# Pressure as a means of setting the minimum direct gap of Ta3Al3N8 (P-6)

Calculations with HSE06@PBE in GPAW are used to locate the pressure at which the minimum direct gap of Ta3Al3N8 (P-6) reaches 2.87 eV to within 0.01 eV. The geometries were taken from a preceding relaxation with LDA. Runs are limited to 0, 5, 10 and 15 GPa, and no intermediate settings are available.

A first calculation is made at 0 GPa and gives 3.10 eV. At the extreme setting used first, the value was too high. Settings on one side are therefore the only ones left, and 10 GPa was tried next. It gave 3.00 eV. This step went the right way without reaching the target. Continuing in the same direction to 15 GPa gives 2.86 eV. The result is within the tolerance of the target value, so no further runs are needed. An interpolation between the runs places the exact value of 2.87 eV at about 14.64 GPa.